# Searching crystals of two elements for a target minimum direct gap

Target: a minimum direct gap of 2.10 eV, within 0.30 eV. Candidates: 11 crystals of two elements. Method: optPBE-vdW in VASP, one candidate per run. The candidates and their known mean atomic masses:

| candidate | mean atomic mass (u) |
|---|---|
| SnI3 (R-3) | 124.85 |
| HfO2 (Pca2_1) | 70.16 |
| CO (P2_13) | 14.00 |
| BeO (rock salt) | 12.51 |
| SiGe3 (P-4m2) | 61.49 |
| HgF (I4/mmm) | 109.79 |
| BP (zinc blende) | 20.89 |
| PbS2 (Fd-3m) | 90.44 |
| C11F7 (C2/m) | 14.73 |
| BN (wurtzite) | 12.41 |
| SiGe (R-3m) | 50.36 |

The choice draws on earlier results for crystals of two elements: there, a higher mean atomic mass usually comes with a smaller minimum direct gap.

For HfO2, the first candidate, the minimum direct gap comes out as 4.58 eV. Above the target. Next is HgF, whose mean atomic mass is higher at 109.79 u, giving 2.26 eV. With this result, the crystal sought is found after two runs.